# Finding the share of Br replaced by Cl that gives CsBr (CsCl type) a chosen density

Using PBEsol in VASP 6.6.1, we search for the share of Br replaced by Cl that gives CsBr (CsCl type) a density of 4.43 g/cm³, within 0.02 g/cm³. The choice is limited to 0, 25, 50, 75 and 100 %, because runs were possible only at these settings.

The search begins at 75 %, and the result there is 4.26 g/cm³. Because the value is too low and one run gives no direction, a second calculation is done at 100 %. The result is 4.14 g/cm³.

A linear estimate based on the last two runs points to about 40 %. We therefore run at 50 %, the closest available setting, and obtain 4.38 g/cm³. The last step was in the right direction but too short. Continuing to 25 % gives 4.50 g/cm³. The search ended without a match. Between the adjacent settings 25 % and 50 % the result passes 4.43 g/cm³, but neither setting is within the tolerance. The best is 50 %, with 4.38 g/cm³, and a straight line between the two points reaches the target at about 40 %.